Strain along [110] under uniaxial stress and the uniaxial stress of Ba3SrTe4 (Pm-3m)

For Ba3SrTe4 (Pm-3m), the strain along [110] under uniaxial stress is varied until the uniaxial stress lies within 0.080 GPa of 0.821 GPa. The uniaxial stress at each setting is calculated with LDA in SIESTA. Runs are available only at -2, -1, +1 and +2 %.

We begin at +1 % and obtain 0.397 GPa. The last result is too low. Given that more stretching needs more tensile stress, the search continues with +2 %. The result there is 0.792 GPa. The result matches the target of 0.821 GPa within the tolerance, so the search stops after two runs.